### The mean nearest-neighbour distance of HfWO4 (P4/mmm) as a function of the biaxial strain in the (110) plane

Using VASP 6.6.1 with PBEsol, we search for the biaxial strain in the (110) plane at which the mean nearest-neighbour distance of HfWO4 (P4/mmm) equals 2.1531 Å to within 0.0020 Å. For this question, results are available only for 0, +1, +2 and +3 %.

We begin at 0 %, which gives 2.1304 Å. We know that stretching a crystal usually moves its atoms apart. With the current value too low, this points to +1 % as the next setting, and the run there gives 2.1396 Å. A straight line through the last two runs reaches the target at about +2.5 %. The nearest setting available is +2 %, which gives 2.1494 Å. The direction was right, but the target is not yet reached. Going on to +3 %, we obtain 2.1597 Å. The search ends without a matching setting. The settings +2 % and +3 % are neighbours, and the target of 2.1531 Å lies between their results, but neither result falls within the tolerance. The closer of the two is +2 %, with 2.1494 Å. A straight line between the two results would reach the target at about +2.4 %.